# Finding the pressure that gives CsPbBr3 (cubic perovskite) a chosen lattice parameter a

At what pressure does the lattice parameter a of CsPbBr3 (cubic perovskite) reach 5.9582 Å, to within 0.0090 Å? We answer this with calculations using PBE in ABINIT 10.8.3. Calculations are possible at 0, 0.5, 1 and 2 GPa, but not at any setting in between.

Starting at 0 GPa, we obtain 6.0074 Å.
The value so far is too high. Since pressure usually shortens the lattice parameters, the next setting should be 0.5 GPa, which gives 5.9572 Å.
As this falls within the tolerance, we stop the search, having made two runs in total.